The question was at which biaxial strain in the (110) plane the strain normal to the plane of TaIrGe (half-Heusler) comes to -0.876 %, within 0.200 %. We answered it with SCAN+rVV10 calculations in VASP. The calculations are limited to -2, -1, +1 and +2 %.

We started at +2 % and obtained -1.750 %.
So far the result is too low. It is known that a crystal that is stretched in a plane usually gets thinner across it. The search therefore moves to +1 %. There the value is -0.895 %.
This lies within the tolerance of the target value. No further runs are needed.